To find the biaxial strain in the (0001) plane at which WTeS (R3m) attains a maximum zone-centre phonon frequency without LO shift of 392.9 cm⁻¹, within 0.4 cm⁻¹, we performed a series of PET-OMat-S+D3(BJ) calculations with UPET. Since runs are possible only at -0.5, 0, +0.5 and +1 %, the answer is restricted to these values.

We began at +0.5 %, where the calculation yields 396.0 cm⁻¹. The result lies above the target. Because one run alone does not indicate the direction of change, we carried out a second calculation at -0.5 %, which yields 401.2 cm⁻¹. The straight line defined by the last two results crosses the target at approximately +1.10 %, so the next run was made at +1 %, the nearest available setting. It yields 393.0 cm⁻¹. This is close enough to the target of 392.9 cm⁻¹ to fall within the tolerance, which ended the search.